### Identifying a candidate with the required estimated Vickers hardness among crystals that contain phosphorus

The aim is to find which of 12 crystals that contain phosphorus has an estimated Vickers hardness of 4.9 GPa, to within 0.1 GPa. The estimated Vickers hardness is calculated for one candidate at a time with SevenNet-l3i5 in SevenNet. The candidates and their formation energy, as obtained in earlier calculations, are tabulated below.

\begin{tabular}{lr}
\hline
candidate & formation energy (eV/atom) \\
\hline
Al5AsP4 (R3m) & -0.6148 \\
Al2Ga3AsP4 (Imm2) & -0.4981 \\
In7SbAs2P4 (Cm) & -0.2088 \\
Al2GaIn5P8 (Fmm2) & -0.3556 \\
AlGa6As5P2 (Cm) & -0.3932 \\
Al7SbAs2P4 (Cm) & -0.5114 \\
In2SbP (P3m1) & -0.1311 \\
B4PN3 (P-43m) & -0.6184 \\
Ga2InAs2P (P3m1) & -0.2893 \\
Ga4SbAsP2 (I-4) & -0.3154 \\
Ga7SbAs2P4 (Cm) & -0.3413 \\
Al2Ga4P3N3 (P3m1) & -0.3500 \\
\hline
\end{tabular}

For crystals that contain phosphorus, previous results indicate that the estimated Vickers hardness is mostly lower where the formation energy is higher, and the search makes use of this.

The first candidate is Al5AsP4, whose estimated Vickers hardness comes out at 5.9 GPa.

The result lies above the target. The next choice, Al7SbAs2P4, has a higher formation energy of -0.5114 eV/atom and gives 5.1 GPa.

A straight line through the two most recent results gives an estimated formation energy of -0.4856 eV/atom for the target. Al2Ga3AsP4, whose formation energy of -0.4981 eV/atom is the nearest available, gives 5.9 GPa.

With Al2Ga3AsP4 the value drifted away from the target instead of approaching it. This indicates that the formation energy is not the whole story, and the search continues. With the value above the target, a candidate with a higher formation energy is needed, and AlGa6As5P2 (-0.3932 eV/atom) gives 5.0 GPa.

The answer is AlGa6As5P2, with 5.0 GPa, found after four runs.